Among 11 films with (11-20) faces, a crystal with an electron affinity within 0.100 eV of 2.102 eV is sought. Each candidate is calculated in turn with PBEsol, using Quantum ESPRESSO 7.5. The band gap of each candidate, known from earlier calculations, is listed below.

| candidate | crystal structure | film | band gap (eV) |
|---|---|---|---|
| AlGa2SbP2(11-20) | P3m1 | 6.0 Å | 0.2 |
| AlB2N3(11-20) | P3m1 | 5.5 Å | 2.8 |
| MgBeO2(11-20) | P3m1 | 4.5 Å | 3.4 |
| CdS(11-20) | – | 8 Å, S at the surface | 1.8 |
| KClO3(11-20) | R3m | 5.7 Å | 5.6 |
| CdHgTeSe(11-20) | P3m1 | 8.9 Å | 1.0 |
| ZnHgS2(11-20) | P3m1 | 5.9 Å | 1.8 |
| HgPbTeS(11-20) | R3m | 9.6 Å | 1.1 |
| AlGa2In2P5(11-20) | R3m | 6.0 Å | 0.5 |
| GaN(11-20) | R-3m | 9.4 Å | 0.6 |
| CuScO2(11-20) | P6_3/mmc | 8.0 Å | 2.1 |

Among films with (11-20) faces, a larger band gap has mostly gone with a smaller electron affinity in earlier results, and the search uses this as a guide.

A first calculation for GaN(11-20) gives 3.825 eV.

Being above the target, this calls for a larger band gap. AlB2N3(11-20), at 2.8 eV, gives 2.570 eV.

Joining the last two results by a straight line gives about 3.6 eV as the band gap for the target. MgBeO2(11-20), with 3.4 eV, is nearest among those left and gives 2.131 eV.

This result lies within the tolerance, so this crystal is the one looked for.